So for SnO2 (rutile), we're looking for the thickness of a film with (100) faces where the band gap comes out at 1.56 eV, within 0.02 eV. The runs are PBE, done in Quantum ESPRESSO. The choices are 7.2, 9.7, 12.1 and 14.5 Å. Those are the only settings we can run.

The first run is at 14.5 Å, and it gives 1.18 eV. The first run used the extreme setting. Its value came out too low. That leaves one direction. We try 9.7 Å and get 1.42 eV. Right direction, too small a step. Next is 7.2 Å. Result: 1.55 eV. Close enough to 1.56 eV. We can stop.